How the biaxial strain in the (0001) plane sets the minimum direct gap of CaCd2P2 (P-3m1)

In this example, the question is at which biaxial strain in the (0001) plane the minimum direct gap of CaCd2P2 (P-3m1) reaches 0.719 eV, within 0.008 eV. To answer it, we run calculations with PBE+D4 in CP2K 2026.2. Before you choose, check which settings are available. The calculations exist only for -1.2, 0, +1.2 and +2.4 %.

As a first run, we take 0 %. This gives 0.868 eV. That is too high. With only one run, we do not yet know which way to go, so a second run is made at +1.2 %. It gives 0.834 eV.

Right direction, not far enough. So the next setting is +2.4 %, and the result is 0.718 eV. We are now within the tolerance, which ends the search after three runs.